Dependence of the band gap of WS2 (single layer) on the biaxial strain in its plane

At what biaxial strain in its plane does the band gap of WS2 (single layer) come to 2.659 eV, within 0.070 eV? To find out, calculations were run with GLLB-SC in GPAW. The atomic positions and cell shapes were optimized in advance with another method, PBEsol. Calculations are available only at the settings 0, +1.2, +2.4 and +4.8 %.

Starting at +2.4 %, the calculation produces 1.978 eV. Since the result is too low and its dependence on the setting is not yet known, a second calculation is made at +4.8 %, giving 1.272 eV. From the last two runs, a linear estimate puts the target at roughly +0.1 %. At 0 %, the nearest setting available, the result is 2.611 eV. This is close enough to the target of 2.659 eV, and the search stops.

For reference, the runs described above are given below in the order in which they were made.

| strain (%) | band gap (eV) |
|---|---|
| 2.4 | 1.978 |
| 4.8 | 1.272 |
| 0 | 2.611 |